# Selecting from crystals of four elements by bulk modulus

The question is which of 10 crystals of four elements reaches a bulk modulus of 133.0 GPa, with a tolerance of 6.0 GPa. Candidates are calculated individually with SevenNet-l3i5+D3(BJ) in SevenNet.

Earlier calculations provide the formation energy of all candidates. They are collected in the table below.

| candidate | structure | formation energy (eV/atom) |
|---|---|---|
| LaLuAl2O6 | P4/mmm | −3.338 |
| LaTaSn2O6 | C2/m | −2.350 |
| SiGeSn2O8 | Cmmm | −1.899 |
| Mg7HgSe2S6 | Cm | −1.269 |
| Rb3Ta3B2O12 | P-62m | −2.663 |
| Li2TaNbO6 | P4mm | −2.534 |
| Y2SiGeO7 | Cm | −2.968 |
| Cd3Hg3Se5S | P3m1 | −0.373 |
| Y2ScInO6 | R3 | −3.108 |
| Ca4BiAsO | Cmcm | −1.672 |

The candidates are crystals of four elements. For such crystals of four elements, earlier results link a higher formation energy with a lower bulk modulus in most cases. The choice relies on this link.

Starting with Mg7HgSe2S6, the result is 55.8 GPa. The result is too low, so the next candidate has a lower formation energy: LaTaSn2O6, at −2.350 eV/atom. It gives 91.3 GPa. Below target. Next is Y2SiGeO7, chosen for its lower formation energy (−2.968 eV/atom), with the result 129.2 GPa. With this result the target of 133.0 GPa is met, and the search stops after three runs.